## Finding a crystal with a target formation energy among crystals of space group I4_1/amd

Using UPET at the PET-OMat-S level, I search 11 crystals of space group I4_1/amd for a formation energy of -0.232 eV/atom, with a tolerance of 0.040 eV/atom, calculating one candidate at a time. The mean nearest-neighbour distance of each candidate is known from earlier calculations and is listed in the table below.

| candidate | mean nearest-neighbour distance (Å) |
|---|---|
| SrSi2 | 2.6111 |
| V2N | 1.9435 |
| FeB | 1.9690 |
| NiCu | 2.5069 |
| HfNiN2 | 2.1654 |
| NbW | 2.8103 |
| BaGe2 | 2.8119 |
| TiSiS4 | 2.1959 |
| HfSiS4 | 2.2174 |
| ScCu2 | 2.6965 |
| CaTi2S4 | 2.4771 |

For crystals of space group I4_1/amd, earlier results indicate that the formation energy is mostly higher where the mean nearest-neighbour distance is larger. This guides my choice. HfSiS4 is calculated first and gives -0.991 eV/atom. Too low. A crystal with a larger mean nearest-neighbour distance comes next, namely NbW at 2.8103 Å, which gives -0.025 eV/atom. A straight line through the last two results puts the target at a mean nearest-neighbour distance of about 2.6832 Å. Of the remaining candidates, ScCu2 (2.6965 Å) comes closest and gives -0.143 eV/atom. Drawing a straight line through the two most recent results, I place the target at a mean nearest-neighbour distance of about 2.6107 Å. Among those left, SrSi2 (2.6111 Å) lies nearest and gives -0.366 eV/atom. I conclude the search after four runs without finding the wanted crystal. The search rule, together with the computed values, places the required mean nearest-neighbour distance between 2.6111 Å and 2.6965 Å, and none of the candidates not yet tried lies there. Of all results, the value for ScCu2, -0.143 eV/atom, came closest.